Target volume per atom of GaSb (zinc blende): scan over pressure

We searched for the pressure that brought the volume per atom of GaSb (zinc blende) to 19.2 Å³, within 0.5 Å³, using PBE calculations in the unnamed plane-wave code. Only the settings -2, -1, 0, 1.8, 9, 30, 45 and 60 GPa were accessible to the calculations.

At 0 GPa, the first calculation gave 30.0 Å³. So far the value had been too high. It is established that pressure lowers the volume per atom, so 45 GPa was chosen for the next run, and it gave 20.2 Å³. That moved toward the target without reaching it, and we continued to 60 GPa, which gave 18.9 Å³. That result was close enough to 19.2 Å³, so the search stopped after three runs. From interpolation between the runs, the setting for exactly 19.2 Å³ was estimated at about 56.54 GPa.